At which share of Se replaced by S does MgZn2CdSe4 (Cm) reach a lattice parameter a of 14.78 Å, within 0.04 Å? This is determined by calculations with PET-OMat-S in UPET. Calculations are available only at 0, 25, 50, 75 and 100 %.

Run 1: 50 %, result 15.02 Å.

Above target, direction unknown. Next run at 75 %: 14.80 Å. That lies within the tolerance, so no further runs are made.